The aim is to find, among 12 crystals that contain silicon, one with an electronic permittivity of 4.1, within 0.1. Candidates are calculated one after the other with LDA in VASP. The structures used here come from a prior relaxation with r2SCAN.

Each candidate has a band gap from earlier calculations. These are listed below.

| candidate | band gap (eV) |
|---|---|
| Si3N4 (P6_3/m) | 4.161 |
| ThSiO4 (I4_1/amd) | 4.912 |
| HfZn2SiO6 (R3) | 3.440 |
| SiO2 (C222_1) | 5.495 |
| MgCdSi2P4 (I-4) | 1.364 |
| SiC2N4 (Pn-3m) | 4.227 |
| Hf2SiGeO8 (I-4m2) | 4.822 |
| SiO2 (P3_221) | 5.705 |
| Zn2SiSnO6 (R3) | 2.170 |
| Sr2HfSiO6 (Fm-3m) | 4.160 |
| Ca2SiGeO6 (Fm-3m) | 2.120 |
| Hf3SiO8 (Immm) | 2.551 |

For crystals that contain silicon, earlier results link a larger band gap to a lower electronic permittivity in most cases. Candidates are chosen with this in mind.

For SiO2 (P3_221), the first candidate, the electronic permittivity is 2.5. Since the value is below the target, the search moves to a smaller band gap. Hf2SiGeO8, at 4.822 eV, yields 4.1. Hf2SiGeO8 meets the target of 4.1 with 4.1, after two runs.